**Finding the right band gap among crystals of space group R-3**

Calculations with LDA in SIESTA, made one candidate at a time, are used to find which of 13 crystals of space group R-3 reaches a band gap of 1.7 eV, within 0.1 eV. Before any of these values were calculated, the structures were relaxed using PBEsol. The candidates and their known values of mean atomic mass are these:

| candidate | mean atomic mass (u) |
|---|---|
| LiNbO3 | 30 |
| MgSnB2O6 | 26 |
| MgGeO3 | 29 |
| GaInO3 | 47 |
| TiNiO3 | 31 |
| Zr3Nb3Hg2 | 119 |
| ScInO3 | 42 |
| Ba2TaBiO6 | 76 |
| SrSnB2O6 | 32 |
| CaSnB2O6 | 28 |
| CdSnO3 | 56 |
| ScGaO3 | 33 |
| LiNbS3 | 39 |

Looking at earlier results for crystals of space group R-3, a higher mean atomic mass generally comes with a smaller band gap. This trend, limited to crystals of space group R-3, shapes the search.

The search opens with MgSnB2O6, and the result is 3.7 eV. The last result is too high. Going to a higher mean atomic mass means CdSnO3, with 56 u, and its result is 1.0 eV. From the last two results, the linear estimate is a mean atomic mass of about 48 u. GaInO3 comes nearest among those not yet tried, with 47 u, and gives 1.7 eV. This is the crystal being sought, so the search ends here.